Using PET-OMAD-S in UPET, the pressure was adjusted from run to run to bring the volume per atom of LiInH2F2 (R3m) to 9.898 Å³, within 0.070 Å³. The available settings are limited to 0, 2, 4, 6 and 8 GPa.

The first run, at 4 GPa, gives 10.233 Å³.

The value so far is too high. Since pressure lowers the volume per atom, the next run used 6 GPa, which gave 9.927 Å³. The value is accepted, being within the tolerance, and the search ends.